At which share of Se replaced by S does Al2TeSe (single layer) reach a lattice parameter a of 3.8968 Å, within 0.0050 Å? I worked this out with r2SCAN calculations in VASP 6.6.1. For the setting itself, the options are limited to 0, 25, 50, 75 and 100 %.

At 50 %, the first result was 3.8824 Å. The value was below the target, so I added a run at 25 % to see the direction. That gave 3.9055 Å. Neither of the adjacent settings 25 % and 50 % gets within the tolerance, although 3.8968 Å lies between what they give. The best of them is 25 %, with 3.9055 Å. By linear interpolation the target would be reached at about 34 %, which is not one of the available settings.